This entry looks for the strain along [111] under uniaxial stress at which ZnO (zinc blende) has a volume per atom of 12.469 Å³, within 0.020 Å³. The runs use PET-OMat-S in UPET. No setting other than -3, -1.5, 0, +1.5 and +3 % is open for a run.

The first calculation is done at 0 %. It gives 12.396 Å³. The last result was too low. The choice of the next setting follows from the fact that stretching a crystal usually gives it more volume. That setting is +3 %. It yields 12.556 Å³. A straight line through the last two runs reaches the target at about +1.4 %. The nearest available setting is +1.5 %. It gives 12.475 Å³. The result meets the target within the tolerance. No further runs are needed.